# Picking a crystal from the point defects in crystals that contain selenium by its change in volume per atom

Goal: among 10 point defects in crystals that contain selenium, one with a change in volume per atom of 2.2 %, within 0.3 %. I run optB88-vdW in CP2K 2026.2 on the candidates one after the other. Listing the distance to the site's neighbours of each candidate, taken from calculations done before:

| candidate | crystal structure | defect | mean distance to neighbours (Å) |
|---|---|---|---|
| HfTiSe4 | P-3m1 | 25% Cl | 2.6422 |
| WSeS | P3m1 | 8.33% As | 2.5620 |
| NbWSe4 | P-6m2 | 25% P | 2.4245 |
| GeSb2Se4 | R3m | Sn-doped, cell of 28 atoms | 3.0048 |
| NbSe2 | CdI2 type | 11.1% Bi | 2.8349 |
| Se5S | P1 | 6.67% Sb | 2.6960 |
| WMoSe4 | P-6m2 | 25% Sb | 2.9000 |
| TiPt2SnSe8 | P3m1 | Sb-doped, cell of 48 atoms | 2.7946 |
| TaWSeS3 | P3m1 | 5.56% Sb | 2.9421 |
| MoTeSe | P-6m2 | 12.5% As, −0.75% biaxial strain in the (0001) plane | 2.5568 |

From what I have seen before for point defects in crystals that contain selenium, the distance to the site's neighbours and the change in volume per atom tend to rise together. I pick candidates on that basis.

First run: NbWSe4 with 25% P, with a change in volume per atom of -2.7 %.

That falls short, so I went to a larger distance to the site's neighbours with Sb-doped TiPt2SnSe8 (2.7946 Å): 0.2 %.

That is too low, so next is a crystal with a larger distance to the site's neighbours: TaWSeS3 with 5.56% Sb, at 2.9421 Å. It gives 2.4 %.

That matches 2.2 % within tolerance, so I have my crystal.